Searching crystals of space group P2_1/c for a wanted density

Among 12 crystals of space group P2_1/c, the aim is one with a density of 4.73 g/cm³, within 0.20 g/cm³. Candidates are calculated one after another with r2SCAN+rVV10 in VASP. The candidates and their known mean atomic masses are as follows.

| candidate | mean atomic mass (u) |
|---|---|
| H2C4SN | 12 |
| SnHCl2 | 48 |
| GeSnS3 | 58 |
| PdSe2 | 88 |
| ZrSnO4 | 46 |
| PdN2O6 | 26 |
| AuCl3 | 76 |
| GeSnS2 | 64 |
| Sn3O4 | 60 |
| SiTe2 | 94 |
| SiHCl2 | 25 |
| Ag2Te | 114 |

Earlier results for crystals of space group P2_1/c point to a rule that holds for most of them: a higher mean atomic mass goes with a higher density. The candidates were picked on that basis.

1. AuCl3 comes first. The calculation gives 4.94 g/cm³.
2. Since the value is too high, the next choice is GeSnS2, whose mean atomic mass is lower at 64 u. The result is 4.64 g/cm³.

This is the crystal I was looking for, so the search ends here.